Screening crystals of space group Cmc2_1 for a target formation energy

Using GPAW with PBE+D3(BJ), the formation energy is calculated for one of 8 crystals of space group Cmc2_1 after another, until one comes within 0.04 eV/atom of -0.56 eV/atom.

Here are the candidates together with their volume per atom, as found in earlier calculations.

```
candidate  volume per atom (Å³)
WTeC                      16.50
HfSiTe4                   27.27
CrI2                      31.36
HfGeTe4                   27.98
ZrPbTe4                   30.97
MoTeC                     16.48
ZrGeTe4                   28.11
ZrTiTe4                   26.14
```

The choice here is guided by earlier results for crystals of space group Cmc2_1, where a larger volume per atom has mostly come with a lower formation energy. A first calculation for MoTeC yields a formation energy of 0.48 eV/atom. That is too high, so the next candidate has a larger volume per atom: ZrGeTe4, with 28.11 Å³. It gives -0.53 eV/atom. That matches -0.56 eV/atom within the tolerance, so this crystal is the one sought, found after two runs.